The aim is to find the pressure at which the density of MgTiO3 (R-3c) reaches 3.848 g/cm³, within 0.010 g/cm³. Calculations with MACE-MPA-0 in MACE 0.3.16 answer this. The search is restricted to 0, 3, 6 and 12 GPa, since runs are possible at these settings alone.

Starting at 6 GPa, the calculation returns 3.901 g/cm³. It is known that pressure raises the density. With the current value too high, this fixes the side on which the next setting lies. The run at 0 GPa gave 3.785 g/cm³. Following a straight line through the two latest results, the target should lie near 3.3 GPa. The run is made at 3 GPa and yields 3.844 g/cm³. With this result, the target of 3.848 g/cm³ is met within the tolerance. The search is complete.